Finding the biaxial strain in the (001) plane that gives Mg2Sn (antifluorite) a chosen mean nearest-neighbour distance

For Mg2Sn (antifluorite), the mean nearest-neighbour distance should reach 2.9354 Å, within 0.0020 Å. The biaxial strain in the (001) plane needed is found with PET-OMat-S in UPET. The choice is limited to -1, 0, +1 and +2 %, since runs are possible only there.

At +2 %, the first run gives 2.9691 Å. So far the result is too high, and stretching a crystal usually moves its atoms apart. The search therefore continues with 0 %, giving 2.9466 Å.

The last two runs, joined by a straight line, point to about −1.0 %. At −1 %, the nearest available setting, the value is 2.9361 Å. This is within the tolerance, so the search ends after three runs.